# Pressure and the lattice parameter b of Co2Ni2As3P (Pmm2)

Target: a lattice parameter b of 4.972 Å ± 0.009 Å for Co2Ni2As3P (Pmm2). Setting varied: pressure. Method: PET-MAD-S 1.6 in UPET. Runs are available only at 0, 5, 10, 15 and 20 GPa.

At 0 GPa, the starting point, the result is 5.019 Å.

Because pressure usually shortens the lattice parameters, a value that is too high calls for a move toward 5 GPa. That run gives 4.967 Å. This meets the target of 4.972 Å within the allowed deviation. No further runs are needed.